Determination of the pressure that yields a prescribed minimum direct gap in GaN (wurtzite)

Calculations with G0W0@PBE in ABINIT 10.8.3 are used to find the pressure for which GaN (wurtzite) attains a minimum direct gap of 3.311 eV, to within 0.030 eV. The crystal structures had previously been relaxed with PBEsol. The settings considered here are restricted to 0, 4, 8 and 12 GPa.

An initial run is made at 0 GPa and results in 2.917 eV. The first calculation used the setting at one end of the range and gave a value below the target. The search was accordingly restricted to the remaining side, where 4 GPa yielded 3.089 eV. From a straight line through the two most recent results, the target is expected at about 9.2 GPa. The run is made at 8 GPa, the nearest available setting, and gives 3.249 eV. Since the target was approached but not reached, the setting is moved further, to 12 GPa, resulting in 3.393 eV. None of the available settings reproduces 3.311 eV within the tolerance. It lies between the values for the adjacent settings 8 GPa and 12 GPa, of which 8 GPa is the closer, with 3.249 eV. A straight line through both results reaches the target at approximately 9.7 GPa.